**Finding which of the crystals that contain gallium reach a wanted band gap**

The question is which of 8 crystals that contain gallium has a band gap within 0.040 eV of 0.986 eV. Calculations with PW91 in Quantum ESPRESSO are made for one candidate after another. Before these calculations, all structures were relaxed with PBE.

The candidates and their known mean atomic masses are listed below.

| candidate | structure | mean atomic mass (u) |
|---|---|---|
| GaCuS2 | R3m | 49.3 |
| Ga4BiSb3 | P-4m2 | 106.6 |
| Ga3SbAs2 | I-4m2 | 80.1 |
| NbAl2Ga | I-4m2 | 54.1 |
| Ga3B2SbAs4 | R3m | 65.2 |
| Y3Sc2GaN6 | P3m1 | 42.5 |
| GaInSb2 | P-4m2 | 107.0 |
| AlGaBN3 | P3m1 | 24.9 |

Among crystals that contain gallium, a higher mean atomic mass mostly goes with a smaller band gap, as earlier results show. The search uses this to choose the next candidate.

Beginning with GaCuS2, the calculated band gap is 0.158 eV.

Being below the target, this calls for a candidate with a lower mean atomic mass. AlGaBN3, at 24.9 u, gives 3.207 eV.

A straight line through the last two results puts the target at a mean atomic mass of about 42.7 u. Of the crystals left, Y3Sc2GaN6 comes nearest (42.5 u) and gives 0.393 eV.

The three runs did not yield a crystal that meets the target of 0.986 eV. On the basis of the results and the search rule, such a crystal would have a mean atomic mass between 24.9 u and 42.5 u. There is no remaining candidate in that range. The closest value obtained was 0.393 eV, for Y3Sc2GaN6.